Which of 8 crystals that contain sulfur has a longitudinal speed of sound of 5.2 km/s (tolerance 0.1 km/s)? Candidates are evaluated sequentially with PBEsol in VASP. Known values of mean atomic mass for all candidates are as follows.

| candidate | structure | mean atomic mass (u) |
|---|---|---|
| Cd4SeS3 | Amm2 | 78.1 |
| Be3Cd3SeS5 | P3m1 | 50.3 |
| Be4Te3S | P-43m | 56.4 |
| Ge4Te3S | R3m | 88.2 |
| ZnCd2TeS2 | P3m1 | 80.3 |
| AlGaIn2S6 | P-6m2 | 51.9 |
| Pb3SeS2 | P-3m1 | 127.4 |
| LiGeBS4 | I-4 | 31.2 |

Among crystals that contain sulfur, previous calculations indicate that those with a higher mean atomic mass mostly have a lower longitudinal speed of sound, which is used to select the next candidate.

For ZnCd2TeS2, the first candidate, the calculated longitudinal speed of sound is 3.9 km/s. The value falls short of the target. LiGeBS4, whose mean atomic mass is lower at 31.2 u, is calculated next. It gives 5.2 km/s. The crystal therefore matches the target of 5.2 km/s within tolerance, after two runs.